The density of NbN (WC type) is to be brought to 8.13 g/cm³, within 0.01 g/cm³, by choosing the pressure. Calculations use PBE in SIESTA. Only the settings 0, 1.5, 3 and 4.5 GPa are available for calculation.

The first run, at 0 GPa, gives 8.09 g/cm³.

The last result was too low. The relevant physical fact is that pressure raises the density. Accordingly, 1.5 GPa was chosen next. This run gave 8.13 g/cm³. The deviation from 8.13 g/cm³ is within the tolerance. In total, the search took two runs.